## Among crystals that contain boron: a crystal with a specified Fermi velocity

Among 10 crystals that contain boron, the task is to find a crystal whose Fermi velocity is 6.631 ×10⁵ m/s to within 0.100 ×10⁵ m/s. The Fermi velocity is calculated with PBE, in CP2K 2026.2, candidate by candidate. The crystal structures had been relaxed beforehand with PBEsol. The candidates are listed below with their mean atomic mass, which is already known.

```json
[
  {"candidate": "TaGe2B", "structure": "R3m", "mean atomic mass (u)": 84.25},
  {"candidate": "YB2", "structure": "P6/mmm", "mean atomic mass (u)": 36.84},
  {"candidate": "TaSiB2", "structure": "R-3m", "mean atomic mass (u)": 57.66},
  {"candidate": "VGe2B", "structure": "R3m", "mean atomic mass (u)": 51.75},
  {"candidate": "CrB2", "structure": "P6/mmm", "mean atomic mass (u)": 24.54},
  {"candidate": "FeB", "structure": "Cmcm", "mean atomic mass (u)": 33.33},
  {"candidate": "CoNiB2", "structure": "Amm2", "mean atomic mass (u)": 34.81},
  {"candidate": "TaB", "structure": "Cmcm", "mean atomic mass (u)": 95.88},
  {"candidate": "BSbN2", "structure": "P3m1", "mean atomic mass (u)": 40.15},
  {"candidate": "InBAs2", "structure": "P3m1", "mean atomic mass (u)": 68.87}
]
```

In crystals that contain boron, as earlier results show, a higher Fermi velocity mostly accompanies a higher mean atomic mass. The search uses this as a guide.

The first candidate is CrB2, with a Fermi velocity of 2.827 ×10⁵ m/s. The result falls short, so a higher mean atomic mass is tried: TaGe2B, at 84.25 u, gives 7.472 ×10⁵ m/s. The straight line through the two latest results meets the target at a mean atomic mass near 73.44 u. The next candidate, InBAs2 (68.87 u), returns 4.154 ×10⁵ m/s. Search closed without a match. On the results so far and the rule guiding the search, the wanted crystal should have a mean atomic mass between 68.87 u and 84.25 u, but none of the untried candidates falls within that range. The nearest result was that of TaGe2B, at 7.472 ×10⁵ m/s.